PBEsol calculations in GPAW 26.7.0 are used to find the pressure that gives GeSb2Se4 (I-4m2) a lattice parameter a of 5.500 Å. A result within 0.009 Å counts as a match. The settings that can be computed are 0, 2, 4, 6 and 8 GPa.

Starting at 0 GPa gives a value of 5.641 Å. So far the result is too high. Since pressure usually shortens the lattice parameters, the search moves to 2 GPa. The value there is 5.587 Å. The last two points, joined by a straight line, meet the target at about 5.2 GPa. The closest setting on offer is 6 GPa. There the value is 5.495 Å. The search ends here, after three runs. The result is within the tolerance.